This search covers 11 crystals that contain yttrium. We seek an effective electron mass of 0.388 mₑ within 0.040 mₑ. Each candidate is calculated in turn with PBEsol in VASP 6.6.1. The table lists the minimum direct gap of each candidate, taken from earlier calculations.

```
candidate   structure  minimum direct gap (eV)
YBiH2O4            Pm                    3.120
Cs2YAgCl6       Fm-3m                    4.046
YAl4Ga3N8          Cm                    2.638
YScN2            P3m1                    1.863
CsRbYTlCl6      F-43m                    3.872
Y2Al2InN5         R3m                    1.251
LaYNb2O8           P2                    3.595
LaYO3          P2_1/m                    4.107
YInN2        I4_1/amd                    1.411
La2YAg3O6        C2/m                    3.052
Y2ScGaN4          R3m                    1.300
```

Earlier results for crystals that contain yttrium show that a larger minimum direct gap mostly goes with a larger effective electron mass. This guides the choice.

A first calculation, for LaYNb2O8, gives 1.786 mₑ. Since the value is too high, we try Y2Al2InN5. Its minimum direct gap of 1.251 eV is smaller. The result is 0.366 mₑ. This is the crystal sought. In total, two runs were made.